# Finding the pressure that gives HfTiPb2O6 (P4/mmm) a chosen density

The aim here is to find the pressure at which the density of HfTiPb2O6 (P4/mmm) reaches 9.34 g/cm³, to within 0.02 g/cm³. This was done with calculations using PBEsol in GPAW. The calculations were limited to the settings 0, 2, 4 and 8 GPa. Any answer therefore refers to one of these values rather than to a point in between.

I started at 2 GPa, which gives 9.44 g/cm³.

It is known that pressure raises the density. As the result up to this point was too high, this pointed towards 0 GPa, which gave 9.34 g/cm³. Since this is within the tolerance, the search stopped at this point, having taken two runs.